**Searching crystals of space group P-3m1 for a target density of states near the Fermi level**

Which of the 9 crystals of space group P-3m1 reaches a density of states near the Fermi level of 0.275 states/eV per atom, within 0.010 states/eV per atom, follows from calculations with rSCAN in Quantum ESPRESSO 7.5, run for one candidate at a time. The calculations use crystal structures relaxed beforehand with another method, r2SCAN. The following table lists the mean atomic mass of each candidate, which is already known.

| candidate | mean atomic mass (u) |
|---|---|
| TaCrAlC | 68.0 |
| Ir2RuSi6 | 72.7 |
| Al2PN | 24.7 |
| Ru3Mo2 | 99.0 |
| WMo3N4 | 66.0 |
| B2PN | 16.7 |
| Ni2RuSi6 | 43.0 |
| RuMo2Si6 | 51.3 |
| NbMoN2 | 54.2 |

In earlier results for crystals of space group P-3m1, the density of states near the Fermi level is mostly higher when the mean atomic mass is higher. The candidates are chosen with this in mind.

The search starts with TaCrAlC, whose density of states near the Fermi level comes out at 0.408 states/eV per atom.

The result exceeds the target. The search moves to a lower mean atomic mass and takes RuMo2Si6 (51.3 u), which gives 0.511 states/eV per atom.

The result for RuMo2Si6 moves away from the target, against the rule of thumb, so the mean atomic mass does not settle the matter alone. Since the value lies above the target, the search picks Al2PN, whose mean atomic mass of 24.7 u is lower. It gives 0.277 states/eV per atom.

This matches the target of 0.275 states/eV per atom, and the search ends after three runs.